The density of Ti3InN (Pm-3m) is to be brought to 6.116 g/cm³, within 0.100 g/cm³, by adjusting the share of Ti replaced by Co. Each setting is calculated with SevenNet-l3i5 using SevenNet. Calculations are available only at the following settings: 0, 16.7, 66.7, 83.3 and 100 %.

The search begins at 66.7 %, which gives 7.933 g/cm³.

That exceeds the target, but one point alone does not indicate which way to go. A second run at 83.3 % gives 8.356 g/cm³.

That moved away from the target, so the search turns to 16.7 %, on the opposite side, which gives 6.479 g/cm³.

The last two runs, joined by a straight line, point to about 4 %. The nearest setting that can be used is 0 %, giving 6.096 g/cm³.

As this falls within the tolerance, the search is complete.

The complete record of these runs follows, arranged in the order in which they were performed.

```
share replaced (%)  density (g/cm³)
66.7                          7.933
83.3                          8.356
16.7                          6.479
0                             6.096
```